A target mean nearest-neighbour distance among crystals that contain tungsten

The task was to identify, among 16 crystals that contain tungsten, a crystal with a mean nearest-neighbour distance of 1.8102 Å ± 0.0300 Å. I calculated candidates one by one using PBE in CP2K. The candidates and their known mean atomic mass are as follows.

| candidate | structure | mean atomic mass (u) |
|---|---|---|
| WMoC2 | P3m1 | 76 |
| W2MoS3O6 | Cmmm | 55 |
| WSi3O8 | Cmmm | 33 |
| HfWO4 | I-4m2 | 71 |
| Hf3WO8 | P1 | 71 |
| AlInCu2W4O16 | C2 | 53 |
| Cr2WB3 | Amm2 | 53 |
| PdWSi | Pnma | 106 |
| AlCuW2O8 | P2 | 49 |
| WSiC2 | P6_3mc | 59 |
| Ni4W | I4/m | 84 |
| Sr2MgWO6 | P4/mcc | 48 |
| HfTiWMoSi4 | Pmm2 | 77 |
| TaW4C5 | P-6m2 | 98 |
| NbW2Mo | Pm | 139 |
| WTeO6 | P4mm | 51 |

I guide the choice by a trend seen in earlier results for crystals that contain tungsten: those with a higher mean atomic mass mostly have a larger mean nearest-neighbour distance.

Starting candidate: AlInCu2W4O16, result 1.8860 Å. To bring the value down, I picked AlCuW2O8, with a lower mean atomic mass (49 u), and got 1.8806 Å. Since the value exceeds the target, I took Sr2MgWO6, whose mean atomic mass is lower at 48 u. The result was 2.0770 Å. Contrary to the rule of thumb, Sr2MgWO6 lies further from the target. The mean atomic mass is evidently not all that counts, and I went on with further candidates. To bring the value down, I picked WSi3O8, with a lower mean atomic mass (33 u), and got 1.8256 Å. This crystal is the one I was looking for.